It is to be found which of 8 films that contain tantalum reaches an electron affinity of 3.212 eV to within 0.080 eV. For this, HSE06 calculations in the unnamed plane-wave code are run on one candidate at a time.

The following table lists the mean nearest-neighbour distance of the candidates, taken from earlier calculations.

```
candidate       crystal structure    film  mean nearest-neighbour distance (Å)
ScHfTaO6(100)              P4_2nm   4.8 Å                                1.909
TaZn2N3(100)               Cmc2_1   4.9 Å                                1.917
SrTa2O6(11-20)              P-31m   7.9 Å                                1.971
LaTaO4(110)                Cmc2_1   3.8 Å                                1.953
TaGaO4(001)                  P2/c   7.4 Å                                1.891
YTaO4(110)                   C2/c  14.2 Å                                1.952
ScZrTaO6(100)              P4_2nm   7.2 Å                                1.951
ScTaO4(110)                  P2/c   3.7 Å                                1.937
```

In choosing candidates, use is made of earlier results for films that contain tantalum, in which a smaller electron affinity was mostly found where the mean nearest-neighbour distance was larger.

A first calculation was made for SrTa2O6(11-20), giving 2.631 eV. To bring the result up, a candidate with a smaller mean nearest-neighbour distance is needed. The next calculation is for LaTaO4(110), with a mean nearest-neighbour distance of 1.953 Å, and gives 1.299 eV. Contrary to the rule of thumb, LaTaO4(110) gave a value further from the target, which shows that the mean nearest-neighbour distance does not decide the matter alone. The search was then continued. Since the result was too low, TaGaO4(001) was chosen next for its smaller mean nearest-neighbour distance of 1.891 Å. A value of 3.227 eV was obtained. The result matches the target, 3.212 eV, and this crystal is accepted. The search is completed after three runs.